## Selection of a crystal with a required band gap from crystals of space group Cm

The question addressed here is which of 12 crystals of space group Cm reaches a band gap of 2.13 eV, with a tolerance of 0.03 eV. It is answered by calculating the band gap with HSE06@PBE in GPAW, candidate by candidate. The crystal structures had been relaxed with PBEsol before these calculations were performed.

The table below gives the known mean atomic mass for every candidate.

| candidate | mean atomic mass (u) |
|---|---|
| YAl2Ga2InP6 | 49 |
| Cd5PbTeSe3S2 | 100 |
| Al2In3N5 | 47 |
| Zn2Cd2SeS3 | 66 |
| InB5N6 | 21 |
| Cd6Te3SeS2 | 100 |
| Al3Ga2InAs3P3 | 54 |
| Al6Ga4InBSb12 | 84 |
| Hg4Pb4SeS7 | 121 |
| Mg4Zn3O7 | 29 |
| Al2Ga3AsP4 | 46 |
| AlGa4As4P | 64 |

For crystals of space group Cm, previous results show a tendency for the band gap to be smaller where the mean atomic mass is higher. This is used to guide the search.

The initial calculation, for AlGa4As4P, returns 1.81 eV.

This lies below the target. With its lower mean atomic mass of 54 u, Al3Ga2InAs3P3 is calculated next and gives 2.09 eV.

The straight line defined by the last two results meets the target at a mean atomic mass of approximately 53 u. The next calculation is therefore for YAl2Ga2InP6, whose mean atomic mass of 49 u is the closest available, and it gives 2.01 eV.

With YAl2Ga2InP6, the value departs from the target rather than approaching it, so the mean atomic mass cannot be the sole guide. The search is continued. With the value too low, Al2Ga3AsP4 is chosen next for its lower mean atomic mass of 46 u. The calculation returns 2.13 eV.

The result is within the tolerance, and the search ends with this crystal.